Here the question is at which biaxial strain in the (010) plane the density of Mg3Zn5Se7S (Pm) comes to 4.042 g/cm³ (within 0.020 g/cm³). Calculations with PBE in VASP provide the answer. Runs are available at -3, -1.5, 0, +1.5 and +3 % and at no other settings.

The first run, at 0 %, gives 4.198 g/cm³. The value so far is too high. Since stretching a crystal usually lowers its density, the next run moved to +3 %, which gave 4.039 g/cm³. That result lies within the tolerance, and no further runs were needed. The search took two runs in total. If we interpolate between the calculated points, a value of exactly 4.042 g/cm³ corresponds to about +2.94 %.